This section describes a search among 13 crystals that contain zinc for one whose band gap equals 2.149 eV, within 0.090 eV. Each candidate is calculated individually with PBEsol in VASP.

The mean nearest-neighbour distance of each candidate is known from earlier calculations and is listed below.

| candidate | structure | mean nearest-neighbour distance (Å) |
|---|---|---|
| MgZnSe2 | P-6m2 | 2.5141 |
| Ti2Zn5Ir | I4/mmm | 2.6531 |
| Mg4ZnCdO6 | P-3m1 | 2.1315 |
| Zn4Cd3Ag | Im-3m | 2.8028 |
| ZnAl4CdSe8 | C2 | 2.4234 |
| MgZn5Te3S3 | P3m1 | 2.4537 |
| MgZnHgTe3 | C222 | 2.7184 |
| ZnCd2Hg3Te6 | P3m1 | 2.7697 |
| Zn3TeSe2 | P-3m1 | 2.6650 |
| Zn6Te5S | C2 | 2.5015 |
| LaZn3SiPb | P6_3/mmc | 2.8352 |
| ZnAl4CdO8 | F-43m | 1.9400 |
| MgZn2S3 | P3m1 | 2.3371 |

In earlier results for crystals that contain zinc, those with a larger mean nearest-neighbour distance have mostly shown a smaller band gap. The search makes use of this relation when selecting candidates. MgZn2S3 is taken as the first candidate. The calculated band gap is 2.258 eV. Since the result exceeds the target, the next candidate should have a larger mean nearest-neighbour distance. MgZn5Te3S3, at 2.4537 Å, is selected and yields 0.426 eV. Fitting a straight line to the last two points gives a mean nearest-neighbour distance of roughly 2.3440 Å for the target. Among the candidates left, ZnAl4CdSe8, with 2.4234 Å, is closest. Its result is 2.069 eV. The value agrees with the target of 2.149 eV within the tolerance, so this crystal is the one being looked for.